## Dependence of the lattice parameter c of InAuTeS (R3m) on the pressure

For InAuTeS (R3m), the pressure is varied until the calculated lattice parameter c equals 21.305 Å within 0.060 Å. All runs use PBE in CP2K 2026.2. Calculations are available only at the settings 0, 1.5, 3 and 4.5 GPa.

The first run, at 4.5 GPa, gives 20.729 Å.

The value so far is too low. Since pressure usually shortens the lattice parameters, the next run used 1.5 GPa, which gave 21.303 Å. That result is within the tolerance, and the search is complete after two runs.